Calculations with PET-OMAD-S in UPET are made one candidate at a time, to find which of 12 crystals that contain mercury has a volume per atom of 14.48 Å³, within 0.40 Å³. Known values of mean atomic mass for all candidates are collected below.

| candidate | structure | mean atomic mass (u) |
|---|---|---|
| Cu2HgSiS4 | I-42m | 60.5 |
| MgCdHgS3 | P3m1 | 72.2 |
| HgSnAsN | P3m1 | 102.1 |
| CaHgP | P-62m | 90.5 |
| Zn2HgS3 | P3m1 | 71.3 |
| Be3HgSe2S2 | Pmm2 | 56.2 |
| Cd2HgSe3 | P3m1 | 110.4 |
| Hg2SnSe4 | I-4 | 119.4 |
| Ba2HgH6 | I4/mmm | 53.5 |
| Hg5Te4Se | R3m | 159.2 |
| Zn3HgSe4 | R3m | 89.1 |
| HfCu2HgSeS3 | Cm | 85.2 |

Previous results offer a hint for crystals that contain mercury: where the mean atomic mass is higher, the volume per atom is mostly larger too.

1. The first candidate is Hg2SnSe4, and its volume per atom comes out as 27.64 Å³.
2. Too high, then. Next is Ba2HgH6, whose mean atomic mass of 53.5 u is lower, and it yields 14.31 Å³.

This crystal fits, and the search ends here.